# BaBiO3 (C2/m): finding the biaxial strain in the (010) plane that gives a wanted strain normal to the plane

We looked for the biaxial strain in the (010) plane at which the strain normal to the plane of BaBiO3 (C2/m) comes to 1.87 %, allowing a tolerance of 0.20 %. Each run used r2SCAN in VASP 6.6.1. Calculations are available only at the following settings: -2.4, -1.2, +1.2 and +2.4 %.

The search begins at +2.4 %, which gives -1.86 %.
The value so far is too low. Since a crystal that is stretched in a plane usually gets thinner across it, the next setting to try is +1.2 %, which gives -0.95 %.
A straight-line estimate through the last two runs lands at about -2.5 %. Since -2.4 % is the nearest available setting, that was run next, giving 1.99 %.
This is within the tolerance of the target, so the search stops here after three runs.